This search asks which of 12 crystals of three elements reaches an effective electron mass of 0.150 mₑ, within 0.020 mₑ. We use PBE+D3 in SIESTA and calculate one candidate at a time. Earlier calculations already give the minimum direct gap of each candidate, as listed in the following table.

```
candidate	structure	minimum direct gap (eV)
Na2CO3	C2/m	4.1
KLaO2	R-3m	3.8
CaCdCl4	C2/m	3.7
MgHgI4	P-4m2	2.0
RbLaO2	R-3m	3.5
ZnSnO3	C2/m	0.5
MgSnO3	Pnma	1.7
LiMgP	half-Heusler	2.5
AlGa5As6	Cm	0.5
Mg2HgS3	P6_3mc	1.4
Zn5Te4Se	R3m	0.8
GaInS2	R3m	0.9
```

Earlier results for crystals of three elements show that those with a larger minimum direct gap mostly have a larger effective electron mass. We used this to guide our choice of candidates.

We begin the search with RbLaO2 and obtain an effective electron mass of 0.676 mₑ. We need to bring the value down, so the next crystal should have a smaller minimum direct gap. We pick Zn5Te4Se (0.8 eV) and get 0.097 mₑ. The last two results define a straight line, which meets the target at a minimum direct gap of about 1.0 eV. Of the remaining candidates, GaInS2 with 0.9 eV is nearest to this, and it gives 0.155 mₑ. The crystal GaInS2 meets the target with 0.155 mₑ, after three runs.